Which of 15 crystals that contain sodium has a band gap of 0.985 eV, within 0.100 eV? The band gap is calculated with PBEsol in GPAW, one candidate at a time.

From previous calculations, the mean nearest-neighbour distance of every candidate is known. The table lists them.

```
candidate           mean nearest-neighbour distance (Å)
Na2SrSiS4 (I-42m)                                  2.39
Na3LiH4 (Pm-3m)                                    2.31
NaLi3H4 (Pm-3m)                                    2.13
RbK3Na4Se4 (P-43m)                                 3.14
NaAlSi2O6 (C2/c)                                   1.73
Na2SrGeS4 (I-42m)                                  2.45
Na3LiS6 (Cm)                                       2.38
NaLiAs2Se4 (Cm)                                    2.47
Na2ZrMoO6 (R3)                                     2.01
NaLiAg6I8 (F-43m)                                  2.82
NaLiS3 (Cmc2_1)                                    2.34
NaAuB2Te4 (I422)                                   2.45
NaInSe2 (R-3m)                                     2.82
NaHgAs (P4/nmm)                                    2.88
NaLi2Sb (Heusler)                                  2.93
```

Among crystals that contain sodium, a larger mean nearest-neighbour distance has mostly gone with a smaller band gap in earlier results. That is used here to pick candidates.

We start with NaAuB2Te4. Its band gap comes out at 0.000 eV.

The result is below the target. Moving to a smaller mean nearest-neighbour distance, we try NaLi3H4 (2.13 Å), which gives 3.247 eV.

A linear estimate from the last two results points to a mean nearest-neighbour distance of about 2.35 Å. The closest remaining candidate is NaLiS3 (2.34 Å), which gives 0.897 eV.

That matches 0.985 eV closely enough, so this crystal is the one.